The target was a mean nearest-neighbour distance of 2.090 Å, within 0.030 Å, among 11 crystals with the spinel structure. Calculations used SevenNet-l3i5 in SevenNet, one candidate at a time. The candidates and their known mean atomic masses are listed below.

```
candidate  mean atomic mass (u)
ZnIn2S4                   60.47
ZnIn2O4                   51.29
Mn2NiSe4                  69.21
ZnIn2Se4                  87.27
Co2GeO4                   36.36
Cd2SiO4                   45.27
Mn2SiO4                   28.85
Mn2GeO4                   35.21
Fe2CoO4                   33.52
Mg2SiO4                   20.10
Ga2CdO4                   45.12
```

Among crystals with the spinel structure, a higher mean atomic mass had mostly gone with a larger mean nearest-neighbour distance in earlier results. The search used this as a guide, within crystals with the spinel structure only. For Cd2SiO4, the first candidate, the result was 1.868 Å. Since the value fell short of the target, ZnIn2S4 was chosen for its higher mean atomic mass of 60.47 u. Its result was 2.475 Å. Linear estimate of the mean atomic mass at the target: about 50.83 u. Nearest remaining candidate: ZnIn2O4 (51.29 u). Result: 2.103 Å. It matched 2.090 Å within the tolerance, which identified it as the crystal looked for. The search took three runs.